## CaSe (rock salt): the shear strain between [001] and [110] that gives a wanted band gap

We searched for the shear strain between [001] and [110] that brings the band gap of CaSe (rock salt) to 1.85 eV within 0.01 eV, using LDA in PySCF 2.15.1. Prior to these runs, each structure was relaxed with PBEsol. The calculations are limited to 0, +1.12, +2.25 and +3.38 %.

The run at 0 % comes first and gives 1.92 eV. Since the first run was already at an end of the range and came out too high, all remaining settings lie on one side. +1.12 % is next and gives 1.89 eV. A linear estimate from the last two runs puts the target at about +2.6 %, so we run the closest setting, +2.25 %, and get 1.85 eV. The target, 1.85 eV, is met within tolerance, and the search ends.